I searched for the biaxial strain in the (0001) plane that gives ZnCdSe2 (R3m) a mean nearest-neighbour distance of 2.5779 Å, accepting a deviation of 0.0020 Å. All runs used PW91 with SIESTA. Please keep in mind that only 0, +1.5, +3 and +4.5 % can be computed. Intermediate settings are not accessible.

At 0 %, the calculation gives 2.5458 Å. Because stretching a crystal usually moves its atoms apart, and the current value is too low, the appropriate next step is +1.5 %. The run there gives 2.5560 Å. A straight line through the last two runs reaches the target at about +4.7 %. The nearest available setting is +4.5 %, which gave 2.5767 Å. This agrees with 2.5779 Å within the tolerance, so no further runs are needed.